Target: a surface energy of 2.557 J/m² for AlN (wurtzite), to within 0.002 J/m², by varying the thickness of a film with (10-10) faces. Calculations were done with SevenNet-0+D3(BJ) in SevenNet 0.13.0. We can carry out calculations at 5.4, 8.1, 10.8 and 13.5 Å, and at no other settings.

We started at 5.4 Å, which gives 2.391 J/m². The opening run used the end setting and fell short. Only one side of the range is left to try, so the next run uses 10.8 Å, giving 2.552 J/m². Since the last step did not go far enough, we went on to 13.5 Å. It gives 2.558 J/m². This is close enough to 2.557 J/m², and the search ends after three runs.